### Crystals of space group P4/mmm screened by density

Task: among 11 crystals of space group P4/mmm, find one with a density of 5.0 g/cm³, within 0.2 g/cm³. The density is calculated one candidate at a time with r2SCAN in VASP.

For all candidates, the mean atomic mass is available beforehand:

```
candidate,mean atomic mass (u)
La2ScInO6,53.36
Al4CuRu,45.42
Ca2Ti2O5,28.43
MgZnAg6,92.11
Mg3Ag2P2S,47.83
NaLaBiI,124.44
Nb2MoN3,53.96
HfGeO4,52.52
SrCa2PN,42.55
Y2ScAlO6,34.57
CaYAsS,58.99
```

Earlier results for crystals of space group P4/mmm show that a higher mean atomic mass mostly goes with a higher density. This guides the choice. The first candidate is La2ScInO6. Its density comes out as 6.4 g/cm³. The last result is above the target, so the search moves to a lower mean atomic mass. Y2ScAlO6, with 34.57 u, gives 5.0 g/cm³. The search ends here, after two runs. This crystal is the one sought.